### Identifying a crystal with a prescribed volume per atom among crystals that contain germanium

To find a crystal among 10 crystals that contain germanium whose volume per atom equals 13.217 Å³ within 0.300 Å³, we calculated the volume per atom candidate by candidate using SevenNet-l3i5 in SevenNet. As a guide to the search, the table below lists the mean atomic mass of each candidate, which is already known.

| candidate | structure | mean atomic mass (u) |
|---|---|---|
| ScHfSiGe | Pmn2_1 | 81.0 |
| ZrGeO4 | P2_1/c | 38.0 |
| Si3Ge3N8 | R3 | 29.6 |
| Zr3Ge3N8 | C2 | 43.1 |
| Ni2Ge | P6_3/mmc | 63.3 |
| GeSnSe2 | R3m | 87.3 |
| NiPdPt2Ge4 | Pm | 105.7 |
| Pt4SiGe3 | Pm | 128.3 |
| Hf3Ge3N8 | R-3m | 61.8 |
| Pd4Si3Ge | Pm | 72.8 |

Earlier results for crystals that contain germanium show that those with a higher mean atomic mass mostly also have a larger volume per atom, and this trend guided the choice among the candidates.

The first candidate, ScHfSiGe, gives a volume per atom of 18.333 Å³.

This is above the target, so we turned to a crystal with a lower mean atomic mass, namely Zr3Ge3N8 (43.1 u), which gives 13.041 Å³.

Its value matches the target of 13.217 Å³ within the tolerance, so this is the crystal that was sought.